Among 10 crystals of four elements I want to find one with a minimum direct gap of 3.1 eV, within 0.1 eV. The minimum direct gap is computed with LDA in SIESTA for one candidate after another.

Here is the formation energy of each candidate, as found in earlier calculations.

```json
[
  {"candidate": "Mg4GaCuO6", "structure": "P2/m", "formation energy (eV/atom)": -2.5225},
  {"candidate": "Li3TaNb2O9", "structure": "Cm", "formation energy (eV/atom)": -2.9151},
  {"candidate": "Sc2TaNbO8", "structure": "P2", "formation energy (eV/atom)": -3.6944},
  {"candidate": "Sr2HfSnO6", "structure": "P4/mmm", "formation energy (eV/atom)": -3.2000},
  {"candidate": "HfTiN2Cl2", "structure": "Pmm2", "formation energy (eV/atom)": -2.1922},
  {"candidate": "Mg5Hg3SeS7", "structure": "P3m1", "formation energy (eV/atom)": -1.0663},
  {"candidate": "ScAlSb2O6", "structure": "Pmm2", "formation energy (eV/atom)": -2.4722},
  {"candidate": "GaAu2BiO4", "structure": "P-3m1", "formation energy (eV/atom)": -1.0301},
  {"candidate": "WMoSe2S2", "structure": "P3m1", "formation energy (eV/atom)": -0.8679},
  {"candidate": "BaHf2PbO6", "structure": "Pmm2", "formation energy (eV/atom)": -3.4361}
]
```

I rely on a pattern seen earlier for crystals of four elements: those with a higher formation energy mostly show a smaller minimum direct gap.

Starting with Mg4GaCuO6, I get 0.6 eV. Too low, then. I move to Sc2TaNbO8, whose formation energy is lower at -3.6944 eV/atom, and get 3.7 eV. From a linear estimate based on the last two results, the target should lie near a formation energy of -3.4676 eV/atom. The closest remaining candidate is BaHf2PbO6 (-3.4361 eV/atom). It gives 3.7 eV. Too high, then. I move to Li3TaNb2O9, whose formation energy is higher at -2.9151 eV/atom, and get 3.1 eV. This is close enough to the target of 3.1 eV, so I stop here with this crystal after four runs.